The aim here is to find the biaxial strain in the (001) plane at which Mo4Se7S (Pm) attains a minimum direct gap of 1.010 eV, to within 0.006 eV. The answer comes from calculations with rev-vdW-DF2, run in VASP 6.6.1. Within this study, a crystal can be computed at -1.5, -0.75, 0, +0.75 and +1.5 % only.

The first run, at −0.75 %, gives 1.054 eV. The value exceeds the target. Since one point alone gives no direction, a further run follows at 0 %, yielding 1.095 eV. On a linear estimate from the last two runs, the target lies near −1.55 %. The nearest setting on offer is −1.5 %, with a result of 1.011 eV. That is close enough to the target of 1.010 eV, so the search stops after three runs.

The runs described above are gathered here in a single table, arranged in the order of their execution.

| strain (%) | minimum direct gap (eV) |
|---|---|
| −0.75 | 1.054 |
| 0 | 1.095 |
| −1.5 | 1.011 |